**Locating a target band gap among crystals of four elements**

The question here is which of 13 crystals of four elements has a band gap of 1.683 eV, within 0.200 eV. The band gap is calculated with r2SCAN in GPAW, one candidate at a time.

Earlier calculations provide the formation energy of each candidate, and we list these values here.

| candidate | formation energy (eV/atom) |
|---|---|
| Rb2AgSbBr6 (Fm-3m) | −1.30 |
| MgSiSb2O8 (Amm2) | −1.73 |
| HfSi2SnO8 (Imm2) | −2.65 |
| Ti2V2PdSi3 (Pmmm) | −0.48 |
| NbWCN (Pmma) | −0.52 |
| PtIrRuW (Pmm2) | −0.18 |
| BaHf2PbO6 (Pmm2) | −3.19 |
| Hf2TiMoN4 (P4mm) | −1.47 |
| HfAl2PbO6 (R32) | −2.75 |
| Lu2SiGeO7 (Cm) | −3.11 |
| MgGeAsP (P-4) | −0.38 |
| CoNi3Si2Ge2 (Pmm2) | −0.22 |
| Cs3Sn2PbI9 (P-3m1) | −1.25 |

In earlier results for crystals of four elements, the formation energy and the band gap mostly move in opposite directions, those with a higher formation energy having a smaller band gap. We follow this trend in choosing. A first calculation for HfSi2SnO8 yields a band gap of 3.783 eV. This is too high, so we turn to a crystal with a higher formation energy: Rb2AgSbBr6, with −1.30 eV/atom. It gives 1.064 eV. Joining the two most recent results by a straight line, the target should lie at a formation energy of roughly −1.61 eV/atom. We therefore try MgSiSb2O8 (−1.73 eV/atom) and obtain 1.703 eV. This crystal is the one we were looking for, found after three runs.